## Finding the strain along [010] under uniaxial stress that gives ZrHfN (Cmmm) a chosen volume per atom

Which strain along [010] under uniaxial stress gives ZrHfN (Cmmm) a volume per atom of 15.407 Å³, to within 0.020 Å³? vdW-DF-cx runs in SIESTA settle this. Runs are possible only at the following settings: -2, -1, 0, +1 and +2 %.

A first run at +2 % yields 15.752 Å³. So far the value is too high, and stretching a crystal usually gives it more volume. Hence the next run uses 0 %. Result: 15.575 Å³. Drawing a straight line through the last two results puts the target near -1.9 %. The run at -2 %, the nearest setting, gives 15.405 Å³. The result is close enough to 15.407 Å³, and the search is complete after three runs.